### Screening crystals of three elements by maximum zone-centre phonon frequency without LO shift

We screen 11 crystals of three elements for a maximum zone-centre phonon frequency without LO shift of 163.5 cm⁻¹, with a tolerance of 30.0 cm⁻¹. Each calculation uses PET-MAD-S 1.6 in UPET and treats a single candidate.

Previous calculations provide the bulk modulus for all candidates. The table below collects them.

```
candidate     structure  bulk modulus (GPa)
ScCuSn     half-Heusler                85.2
Si6SnC              R3m                95.8
AlInAs2             R3m                62.6
Ge2PbTe3          P-3m1                44.1
Li6MgCl8          Fm-3m                30.6
SiGeSn2            C222                64.4
GeSn2N4          P2_1/m               137.9
CsTlCl2           P-3m1                17.3
Hf3Ge3N8             R3               156.7
KScTe2             R-3m                23.6
Cu3AsP             Pmm2                97.8
```

Among crystals of three elements, those with a higher bulk modulus mostly have a higher maximum zone-centre phonon frequency without LO shift, according to earlier results. The search uses this trend. We compute SiGeSn2 first and obtain 233.4 cm⁻¹. The value lies above the target, so we move to a lower bulk modulus. Ge2PbTe3 has 44.1 GPa and gives 154.3 cm⁻¹. The target, 163.5 cm⁻¹, is thus met by this crystal. In total the search took two runs.